### Adjusting biaxial strain in the (110) plane to reach a chosen strain normal to the plane in Ba2HfO4 (I4/mmm)

The question was at which biaxial strain in the (110) plane the strain normal to the plane of Ba2HfO4 (I4/mmm) came to 0.70 %, within 0.07 %. This was answered by MACE-MPA-0 calculations in MACE. Only the settings -1, -0.5, +0.5 and +1 % were available for runs.

Started at -0.5 %. Result: 0.36 %.

Since the value was too low and a crystal that is stretched in a plane usually gets thinner across it, the setting was moved to -1 %. That run gave 0.73 %.

This result was close enough to the target of 0.70 %, within the tolerance, and the search was finished.